The target is a mean nearest-neighbour distance of 2.488 Å ± 0.001 Å for Fe3Ni2Pt (Cmmm). The shear strain between [001] and [100] is varied, and each setting is evaluated with EAM in LAMMPS 22 Jul 2025. Of all conceivable settings, runs are possible only at 0, +1.2, +2.4 and +3.6 %.

The first run, at 0 %, gave 2.502 Å. The first run was made at the extreme end of the available settings, and its result was too high. Only settings on one side therefore remain, and +1.2 % was taken next. It gave 2.498 Å.

A straight line through the last two runs reaches the target at about +4.2 %. The nearest available setting, +3.6 %, gave 2.488 Å. The target of 2.488 Å is thereby met within the tolerance, and the search was stopped.

The sequence of runs is reproduced in the table that follows.

| strain (%) | mean nearest-neighbour distance (Å) |
|---|---|
| 0 | 2.502 |
| 1.2 | 2.498 |
| 3.6 | 2.488 |